At which biaxial strain in the (001) plane does Sr2TiO4 (I4/mmm) have a band gap of 1.939 eV, within 0.005 eV? The calculations below, done with PBEsol in VASP 6.6.1, answer this. We can only run the calculations at 0, +0.5, +1 and +1.5 %.

I started at +1.5 %, which gives 1.882 eV. With the first run at the limit of the range giving a value that was too low, every remaining setting lies on one side of it. Next in line was +0.5 %, which gave 1.942 eV. This lies within the tolerance of the target, which ends the search. An interpolation between the runs places exactly 1.939 eV at about +0.550 %.